Out of 14 crystals that contain magnesium, the aim was to find one with a band gap of 3.3 eV, allowing 0.2 eV. Candidates were calculated one after another with PBE in Quantum ESPRESSO. From earlier calculations, the volume per atom was available for all candidates, as shown here.

```
candidate,volume per atom (Å³)
MgZnSi2O6 (R3),9.20
MgHgF4 (Cmmm),14.44
LiMg2Tl (Heusler),21.51
Mg3Hg3SeS5 (Cm),25.56
MgZnSi2N4 (P2/m),8.71
Mg2TeS (P-4m2),28.27
MgPb (NiAs type),28.77
Mg2PBr (P-6m2),24.99
Mg2ScTaO6 (Pmm2),14.05
Lu2MgO4 (I4/mmm),11.55
MgS (R3m),23.09
MgO2 (R-3m),10.37
MgMnSeS (Pmm2),24.33
MgF2 (rutile),11.38
```

The choice was guided by earlier results for crystals that contain magnesium: among them, a larger volume per atom mostly came with a smaller band gap.

The search started with MgMnSeS. Its band gap was 0.9 eV. The value lay below the target, so the search moved to a smaller volume per atom. For MgHgF4, with 14.44 Å³, the calculation gave 2.0 eV. Since the value was below the target, the search moved to a smaller volume per atom with MgZnSi2O6, at 9.20 Å³, which gave 4.4 eV. According to a straight line through the two latest points, the target corresponded to a volume per atom near 11.60 Å³. We chose Lu2MgO4, whose volume per atom of 11.55 Å³ came closest, and obtained 3.3 eV. With the value inside the tolerance around the target of 3.3 eV, this crystal was the answer, found after four runs.